# Searching crystals that contain gallium for a target band gap

We search among 9 crystals that contain gallium for one with a band gap of 2.915 eV within 0.100 eV, computing one candidate at a time with LDA in Quantum ESPRESSO. The table below lists the formation energy of each candidate from earlier calculations.

```
candidate	structure	formation energy (eV/atom)
GaIn3Te4	I-42m	-0.244
ScGa2InO6	R3	-2.525
MnGaSn	P4/nmm	-0.016
ScGa3O6	R3	-2.601
Y3Ga2In3N8	Cm	-0.836
La2ScGaO6	R-3	-3.481
ScAl2GaN4	P3m1	-1.529
La2AlGaSe6	C2/m	-1.216
TaGaNi2	Heusler	-0.394
```

Among crystals that contain gallium, a higher formation energy has mostly gone together with a smaller band gap in earlier results, and the search makes use of this.

The first candidate is MnGaSn, and its band gap comes out as 0.000 eV. Too low. Next comes ScAl2GaN4, with a lower formation energy of −1.529 eV/atom. We obtain 2.857 eV. That is within the tolerance, so the search has found its crystal.